The aim is to find, among 11 crystals of three elements, one with a maximum zone-centre phonon frequency without LO shift of 574 cm⁻¹, within 30 cm⁻¹. Candidates are calculated one by one with PET-OMat-S in UPET. Known values of the mean nearest-neighbour distance, from earlier calculations:

| candidate | mean nearest-neighbour distance (Å) |
|---|---|
| CrFeTe2 (Imm2) | 2.6786 |
| Li2AlAg (F-43m) | 2.7308 |
| In3Cu2Sn (Amm2) | 2.8578 |
| SrZrN2 (R-3m) | 2.3773 |
| Cr2WB3 (Amm2) | 2.0017 |
| AlMoN2 (P3m1) | 1.9161 |
| GaBP2 (P-4m2) | 2.1217 |
| GaIn3N4 (R3m) | 2.0990 |
| Ti2GaFe3 (P6_3/mmc) | 2.5058 |
| Al3SbP2 (P3m1) | 2.4291 |
| SrPt2O6 (P-31m) | 2.0563 |

Among crystals of three elements, a larger mean nearest-neighbour distance has mostly gone with a lower maximum zone-centre phonon frequency without LO shift in earlier results. The choice follows this trend.

1. Starting with Al3SbP2 gives 417 cm⁻¹.
2. The last result is too low. A smaller mean nearest-neighbour distance points to GaBP2 (2.1217 Å), which gives 663 cm⁻¹.
3. The last result is too high. A larger mean nearest-neighbour distance points to SrZrN2 (2.3773 Å), which gives 573 cm⁻¹.

This is the crystal that was looked for, so the search ends.